Which of 11 crystals that contain scandium has an electronic permittivity of 6.3, within 0.2, was determined by calculating the electronic permittivity of the candidates one by one with PBE in the unnamed code. Below, the minimum direct gap known from earlier calculations is tabulated for each of the candidates.

| candidate | structure | minimum direct gap (eV) |
|---|---|---|
| ScInN2 | C2 | 1.8 |
| Sc2AlN3 | R3 | 2.3 |
| ScAl3Ga2N6 | P3m1 | 2.9 |
| Y2Sc3InN6 | C2/m | 1.4 |
| Sc3AlGa2N6 | Cm | 2.4 |
| Sc4Al3InN8 | C2/m | 1.5 |
| Sc2GaN3 | P3m1 | 2.1 |
| Sc2HgS4 | P-42m | 1.6 |
| YSc3InN5 | R3m | 1.4 |
| ScAlIn2N4 | P-42m | 1.5 |
| Sc2AlN3 | C2/m | 0.5 |

The choice of the next candidate was based on earlier results for crystals that contain scandium, according to which a larger minimum direct gap is mostly accompanied by a lower electronic permittivity. For Y2Sc3InN6, the first candidate, the electronic permittivity was calculated as 9.8. The value being above the target, the next candidate was ScAl3Ga2N6, which has a larger minimum direct gap (2.9 eV). It gave 5.5. Fitting a straight line to the last two results pointed to a minimum direct gap of about 2.6 eV. Next was Sc3AlGa2N6, with 2.4 eV, the nearest available. Result: 6.3. Agreement within the tolerance was thereby obtained, and the search among the crystals was ended after three runs.